Question: which of 11 crystals of space group P-6m2 has an effective hole mass of 1.429 mₑ, within 0.050 mₑ? The effective hole mass is calculated with PBEsol in VASP, one candidate at a time.

Table: minimum direct gap for each candidate, from earlier calculations.

| candidate | minimum direct gap (eV) |
|---|---|
| GaTlBi2O6 | 1.921 |
| Na2Be2SbAs | 0.910 |
| Pb3TeSe2 | 0.717 |
| Y2ScAlO6 | 3.096 |
| HfGaN2F | 1.561 |
| La2LuScO6 | 3.343 |
| Li2Be2SbAs | 1.379 |
| La2BeAs2Te | 1.422 |
| K2Be2SbAs | 0.606 |
| KMgScH6 | 1.147 |
| BaCaO2 | 2.792 |

Since earlier results for crystals of space group P-6m2 mostly pair a larger minimum direct gap with a larger effective hole mass, the search is guided by the minimum direct gap.

La2LuScO6 is calculated first and gives 2.249 mₑ. To lower the result, the next crystal has a smaller minimum direct gap: GaTlBi2O6, 1.921 eV, giving 1.432 mₑ. With this result the target 1.429 mₑ is met, and this crystal is the answer.